The goal is the share of Al replaced by In that brings the maximum zone-centre vibration frequency of ScAl3 (Cu3Au type) to 218 cm⁻¹, within 7 cm⁻¹. We calculate with PBEsol in VASP 6.6.1. The data set contains runs at 0, 33.3, 66.7, 83.3 and 100 % only.

We start at 0 % and obtain 345 cm⁻¹. A value that is too high at the outermost setting leaves only one direction open. The search therefore tries 33.3 % next and obtains 303 cm⁻¹. That step points the right way but falls short, so we go further, to 66.7 %, which yields 245 cm⁻¹. The last two runs, joined by a straight line, point to about 82 %. The closest available setting, 83.3 %, gives 222 cm⁻¹. The target, 218 cm⁻¹, is reached within the tolerance, and the search stops.

Here, in chronological order, are all the runs covered above.

| share replaced (%) | max. vibration at Γ (cm⁻¹) |
|---|---|
| 0 | 345 |
| 33.3 | 303 |
| 66.7 | 245 |
| 83.3 | 222 |